A target maximum zone-centre phonon frequency without LO shift among crystals of two elements

This record follows a search through 11 crystals of two elements for a maximum zone-centre phonon frequency without LO shift of 731 cm⁻¹, within 20 cm⁻¹. Each candidate is calculated in turn with PBEsol, using CP2K. Earlier calculations provide the mean nearest-neighbour distance for all candidates. They are collected here.

| candidate | structure | mean nearest-neighbour distance (Å) |
|---|---|---|
| BaSn3 | Cu3Au type | 3.5079 |
| MnAl | P4/mmm | 2.6018 |
| CaGa2 | cubic Laves | 2.9317 |
| ZnO | wurtzite | 1.9791 |
| Al2O3 | R-3c | 1.8710 |
| WO3 | P4/nmm | 1.8231 |
| ScAu | CsCl type | 2.9027 |
| WSi2 | I4/mmm | 2.5991 |
| In2Au | antifluorite | 2.8334 |
| AuPt2 | CdI2 type | 2.7847 |
| TiC | zinc blende | 2.0322 |

Among crystals of two elements, a larger mean nearest-neighbour distance has mostly gone with a lower maximum zone-centre phonon frequency without LO shift in earlier results. We use this to pick the next candidate.

Starting with ScAu, we obtain 156 cm⁻¹. Too low. Moving to a smaller mean nearest-neighbour distance, the search takes WO3, at 1.8231 Å, which returns 1042 cm⁻¹. A straight line through the two latest results meets the target at a mean nearest-neighbour distance of about 2.2021 Å, so the next candidate is TiC, at 2.0322 Å. It yields 565 cm⁻¹. Drawing a straight line through the last two results, we expect the target near a mean nearest-neighbour distance of 1.9594 Å. ZnO, with 1.9791 Å, is the nearest remaining candidate and gives 542 cm⁻¹. This did not go as the rule of thumb suggested: ZnO is further from the target. The mean nearest-neighbour distance is only part of the picture, so we continue. Since the value falls short of the target, Al2O3 was taken next because of its smaller mean nearest-neighbour distance of 1.8710 Å. The result is 733 cm⁻¹. So this is the crystal that was looked for, and no further candidates need to be checked.